Biaxial strain in the (0001) plane as a means of setting the minimum direct gap of AlGa2As3 (P3m1)

At which biaxial strain in the (0001) plane does the minimum direct gap of AlGa2As3 (P3m1) reach 0.71 eV, within 0.02 eV? This was determined by PBEsol calculations in GPAW. Only the following settings can be computed: -1.2, 0, +1.2 and +2.4 %.

The value obtained at 0 %, the starting point, is 0.61 eV. Being below the target, the first value does not by itself indicate how to proceed, so −1.2 % is tried next and gives 0.70 eV. As this lies within the tolerance around the target value, 0.71 eV, the search stops here after two runs.